## Finding the biaxial strain in the (001) plane that gives MnAlO3 (P-1) a chosen density

The density of MnAlO3 (P-1) is to reach 4.333 g/cm³ within 0.010 g/cm³. The biaxial strain in the (001) plane needed is found by calculations with PBE in VASP. Of all settings, only -2.4, -1.2, 0, +1.2 and +2.4 % can be used for runs.

First run at −2.4 % gives 4.615 g/cm³. Current value: too high. Because stretching a crystal usually lowers its density, the search moves to −1.2 % and obtains 4.542 g/cm³. A straight line through the last two runs reaches the target at about +2.2 %. The nearest available setting, +2.4 %, gives 4.333 g/cm³. This meets the target: 4.333 g/cm³ at +2.4 %, reached in three runs.